# A search by band gap among crystals that contain magnesium

We search 15 crystals that contain magnesium for one whose band gap equals 5.1 eV within 0.1 eV. Each candidate in turn gets a calculation with PBEsol in FLEUR. The crystal structures come from an earlier relaxation with r2SCAN.

The known mean atomic mass of all candidates appears in the following table.

| candidate | mean atomic mass (u) |
|---|---|
| MgIr2Si (Heusler) | 109.2 |
| MgGeO3 (Cmcm) | 29.0 |
| MgTiO3 (R3c) | 24.0 |
| BaMg2Sb2 (P-3m1) | 85.9 |
| Mg3BeSe4 (P-43m) | 49.7 |
| MgPt (P2_13) | 109.7 |
| Mg2TeS (R-3m) | 52.1 |
| BaMg2N2 (P-3m1) | 42.8 |
| MgAl2Ga (I-4m2) | 37.0 |
| Mg2Cd3Ag3 (P-6m2) | 88.7 |
| MgCdSe2 (P-4m2) | 73.7 |
| Mg2TeSe (I-42d) | 63.8 |
| Mg3Cd2O5 (Immm) | 37.8 |
| MgSiO3 (Cmcm) | 20.1 |
| NaMgP (P4/nmm) | 26.1 |

Earlier results for crystals that contain magnesium show that those with a higher mean atomic mass mostly have a smaller band gap, and this guides the choice of the next candidate.

We begin with MgPt and obtain 0.0 eV.

The result lies below the target. We therefore turn to MgSiO3, whose mean atomic mass of 20.1 u is lower, and obtain 5.0 eV.

This value meets the target of 5.1 eV, so the search has found its crystal.